Screening of crystals that contain selenium by isotopically pure lattice thermal conductivity at 300 K

To find which of 10 crystals that contain selenium has an isotopically pure lattice thermal conductivity at 300 K of 12.40 W/(m K) within 0.90 W/(m K), calculations with PBEsol in VASP 6.6.1 were carried out candidate by candidate. The Debye temperature of each candidate, as known from earlier calculations, is listed in the following table.

| candidate | structure | elastic Debye temperature (K) |
|---|---|---|
| Mg2CdSeS2 | Cmc2_1 | 252.42 |
| Cd2TeSe | I-42d | 170.05 |
| MgZn2Se2S | I-4m2 | 275.96 |
| ZnBeSe2 | P-4m2 | 341.44 |
| FeSeS | P2/m | 567.72 |
| BaSe3 | P-42_1m | 221.44 |
| Mg3ZnSe4 | P-43m | 243.90 |
| RbLuSe2 | R-3m | 221.73 |
| Li8SeS3 | Pm-3m | 517.62 |
| BaSe | rock salt | 213.43 |

Earlier results for crystals that contain selenium show that those with a higher Debye temperature mostly have a higher isotopically pure lattice thermal conductivity at 300 K. This relation was used to guide the choice of candidates.

1. The search was begun with ZnBeSe2, for which 25.56 W/(m K) was obtained.
2. The target having been exceeded, Cd2TeSe was chosen for its lower Debye temperature of 170.05 K. Its calculation gave 4.79 W/(m K).
3. According to a linear estimate, a Debye temperature of about 232.85 K is required. The nearest candidate left is Mg3ZnSe4, at 243.90 K, which gave 12.81 W/(m K).

This crystal was therefore identified as the one sought, after three runs.